For SiGeN2O (P2_1), the aim is a volume per atom of 12.80 Å³, within 0.02 Å³. The question is what strain along [010] under uniaxial stress gets there, and PBEsol calculations in VASP answer it. Here the choice is restricted: a run can be set up at -2, -1, 0, +1 and +2 %, but nowhere else.

At 0 %, the starting point, the result is 12.90 Å³. It is well established that stretching a crystal usually gives it more volume. Given that the current value is too high, -2 % is the natural next choice, and it yields 12.70 Å³. The last two points, joined by a straight line, suggest about -1.0 %. Taking the nearest setting, -1 %, the result is 12.79 Å³. With that, the target of 12.80 Å³ is met within the tolerance after three runs.

For reference, the following table collects each run from the account above, in the order it was done.

```
strain (%)	volume per atom (Å³)
0	12.90
-2	12.70
-1	12.79
```